### The biaxial strain in the (001) plane that gives Mn2Al2GaGe (P4mm) a chosen volume per atom

This entry records a search for the biaxial strain in the (001) plane at which Mn2Al2GaGe (P4mm) attains a volume per atom of 14.590 Å³ to within 0.030 Å³, using MACE-MPA-0 in MACE 0.3.16. Calculations for this entry are available only at -1.6, -0.8, 0, +0.8 and +1.6 %.

A first calculation at 0 % returns 14.943 Å³.

The value so far is too high, and since stretching a crystal usually gives it more volume, the next setting to try is -1.6 %, which gives 14.599 Å³.

The result lies within the allowed deviation from the target, so the search ends after two runs.